Which of 13 crystals that contain palladium has a maximum zone-centre phonon frequency without LO shift of 277.30 cm⁻¹, within 4.00 cm⁻¹? We calculate the maximum zone-centre phonon frequency without LO shift with MEAM in LAMMPS 22 Jul 2025, one candidate at a time. From earlier calculations, the mean nearest-neighbour distance of each candidate is known:

```
candidate,mean nearest-neighbour distance (Å)
Co7Pd3 (P3m1),2.535
Ni3Pd (Pmmn),2.530
Ni3Pd (P6_3/mmc),2.540
Ni3Pd (Fm-3m),2.502
Ni4Pd (C2/m),2.500
Co6Pd (P-3m1),2.499
Ni5Pd (C2/m),2.501
AlPd8 (I4/mmm),2.669
Ni5Pd3 (P2/m),2.575
Ni6Pd (Immm),2.485
Ni3Pd2 (Immm),2.529
Ni2Pd (CdI2 type),2.546
NiPd5 (P-3m1),2.679
```

In crystals that contain palladium, mean nearest-neighbour distance and maximum zone-centre phonon frequency without LO shift mostly move in opposite directions: a larger mean nearest-neighbour distance goes with a lower maximum zone-centre phonon frequency without LO shift. Earlier results show this, and we use it here. The search begins with Ni5Pd, which gives 288.14 cm⁻¹. Too high. We move to a larger mean nearest-neighbour distance and pick Ni3Pd2, whose mean nearest-neighbour distance is 2.529 Å. This gives 270.43 cm⁻¹. Since the result is too low, we choose a crystal with a smaller mean nearest-neighbour distance. This is Ni3Pd (Fm-3m), at 2.502 Å. Its result is 275.94 cm⁻¹. This crystal meets the target of 277.30 cm⁻¹. The search ends after three runs.